At which biaxial strain in the (001) plane does the density of Ti3SiO8 (C2/m) reach 4.20 g/cm³, within 0.01 g/cm³? This is answered here by calculations with PET-OMat-S+D3(BJ) in UPET 0.3.1. For reference, the available settings are -2, -1, 0, +1 and +2 %, and no others.

The first run, at 0 %, gives 4.23 g/cm³. The current value is too high. From physics, stretching a crystal usually lowers its density, so the search steps to +2 %. This gives 4.16 g/cm³.

A straight line through the last two runs reaches the target at about +0.9 %. The nearest available setting is +1 %, which gives 4.19 g/cm³. With this, the target of 4.20 g/cm³ is reached within the tolerance, and no further runs are needed.